Calculations with G0W0@PBE, run in VASP 6.6.1, are used here to find which of 11 crystals that contain aluminium has a band gap of 1.056 eV, within a tolerance of 0.200 eV, testing one candidate at a time. The crystal structures used here had been relaxed beforehand with a different method, PBE.

The mean atomic mass needs no new calculation, since it is known for every candidate. Here it is.

| candidate | structure | mean atomic mass (u) |
|---|---|---|
| AlGa2N3 | I-4m2 | 34.74 |
| Al3InSb2As2 | Cmm2 | 73.64 |
| Al2GaBN4 | Pm | 23.82 |
| Sc2AlGaO6 | Cm | 28.26 |
| Ti2AlPd2P | R3m | 61.09 |
| ScAlCu2O4 | P2/m | 32.88 |
| Al3InAs4 | P-4m2 | 61.93 |
| YAl2GaO6 | R3 | 30.86 |
| Al3AsP2 | P3m1 | 36.30 |
| LiAlS2 | P3m1 | 24.51 |
| LaScAl2O6 | P4/mmm | 33.38 |

Among crystals that contain aluminium, a higher mean atomic mass has mostly gone together with a smaller band gap in earlier results, and the search makes use of this. Starting with Al3InAs4, we find a band gap of 1.758 eV. This is too high, so the next candidate should have a higher mean atomic mass: Al3InSb2As2, with 73.64 u. It gives 0.956 eV. The target of 1.056 eV has now been reached closely enough, and this crystal ends the search after two runs.